This search looked for a minimum direct gap of 2.838 eV, within 0.100 eV, among 15 crystals that contain germanium. The minimum direct gap was computed candidate by candidate with PBE in GPAW. The geometries came from an earlier relaxation with PBEsol.

Each candidate's mean atomic mass was available in advance and is tabulated here.

```
candidate	structure	mean atomic mass (u)
GeSn3O8	Cmmm	46
ZrHfGe2O6	R3m	51
CdGeP2	I-42d	62
HfTiGe2O6	I4mm	47
Cd2SiGeN4	P2_1	48
HfSi2GeO8	Pm	36
Ge2CO6	C222	28
Ge3Sn3N8	R3	49
Ti2GePbO6	P4/mmm	47
SiGe2SnO8	Cmm2	35
ZnCu2GeS4	I-42m	49
Cs2Ge2Br3Cl3	P4mm	76
Ge3N4	I-43d	39
Si3Ge5	Pmm2	56
Si10Ge5Sn	P1	48
```

Earlier results for crystals that contain germanium showed that those with a higher mean atomic mass mostly had a smaller minimum direct gap. This trend guided the choice of candidates. The first calculation, for Si3Ge5, returned 0.617 eV. Below target, so the search moved to a lower mean atomic mass: Ge2CO6 (28 u) gave 3.421 eV. From the last two points, a straight line gave about 34 u for the mean atomic mass at the target. SiGe2SnO8, with 35 u, was nearest among those left and gave 1.774 eV. The search, aimed at 2.838 eV, stopped with no candidate left to try in the indicated range. The data collected and the rule guiding the search put the mean atomic mass of the wanted crystal between 28 u and 35 u. The closest value obtained was 3.421 eV, for Ge2CO6.